The question here is at which biaxial strain in the (0001) plane the volume per atom of Na2TaNbO6 (R3) reaches 11.79 Å³, within 0.05 Å³. We answer it with PBE calculations in VASP. The available settings are limited to -3, -1.5, 0, +1.5 and +3 %.

The first calculation is done at 0 %. It comes out at 12.27 Å³.

Our current value is too high, and stretching a crystal usually gives it more volume. The search therefore moves to −3 %, which gives 11.81 Å³. The result is close enough to the target, so we are done after two runs.